Among 10 crystals that contain lead, which reaches a formation energy of 0.352 eV/atom to within 0.080 eV/atom? VASP 6.6.1 calculations with PBEsol, one candidate at a time, will tell. The mean atomic mass of each candidate is already known:

\begin{tabular}{lr}
\hline
candidate & mean atomic mass (u) \\
\hline
MgSnPbSe3 (P3m1) & 98 \\
SnPb5Se3S3 (C2/m) & 124 \\
KTlPb2I6 (C2/m) & 142 \\
TaRuPb2O6 (Pmm2) & 79 \\
GePb2C3 (C2/m) & 87 \\
ZnPb4Se5 (I-4m2) & 129 \\
Mg2Zn3PbTe6 (P3m1) & 101 \\
TiFePb2O6 (P4/mmm) & 61 \\
GePb4 (R-3m) & 180 \\
CsPbBrCl2 (P4/mmm) & 98 \\
\hline
\end{tabular}

Earlier results for crystals that contain lead show that those with a higher mean atomic mass mostly have a higher formation energy. This guides the choice of candidates. Starting with TaRuPb2O6, the formation energy comes out at -1.704 eV/atom. Too low, so next comes a crystal with a higher mean atomic mass: KTlPb2I6, at 142 u. It gives -0.968 eV/atom. The result is below the target. We move to a higher mean atomic mass and take GePb4 (180 u), which gives 0.324 eV/atom. That is the crystal sought. Search complete after three runs.